### Search over pressure for a target band gap of GePbO2 (Cm)

For GePbO2 (Cm), the pressure is varied until the band gap comes to 2.38 eV, within 0.03 eV. The calculations use PBE0@PBE in GPAW. Geometries were taken from a prior relaxation with rev-vdW-DF2. Runs are possible at 0, 2, 4 and 8 GPa only.

Starting at 0 GPa gives 2.96 eV. Too high at the extreme setting, so the next run moves inward. At 4 GPa the result is 2.62 eV. From the last two runs, a linear estimate gives roughly 6.8 GPa. The closest setting that can be used is 8 GPa. It yields 2.40 eV. This matches the target within tolerance. Three runs in total.